## Determining the biaxial strain in the (0001) plane needed for a given mean nearest-neighbour distance of ReWMo2Se8 (P-6m2)

We wish to determine the biaxial strain in the (0001) plane that brings the mean nearest-neighbour distance of ReWMo2Se8 (P-6m2) to 2.5288 Å, to within 0.0006 Å. The calculations are made in GPAW with PBE+D3(BJ). The available settings are limited to -1, 0, +1 and +2 %, and the answer must be sought among these.

To begin with, we try 0 %, and the result is 2.5269 Å. Our result is too low, and we use what is known to decide the next step. As stretching a crystal usually moves its atoms apart, the appropriate setting is +2 %. With it we obtain 2.5346 Å. Since the results at 0 % and +2 % enclose the target, the next run is at +1 %, between the two. The result is 2.5299 Å. At this stage we have tried the neighbouring settings 0 % and +1 %. The target of 2.5288 Å lies between their results, but neither falls within the tolerance, so the search stops here. The nearest result belongs to +1 % and equals 2.5299 Å. A linear estimate places the target at roughly +0.6 %.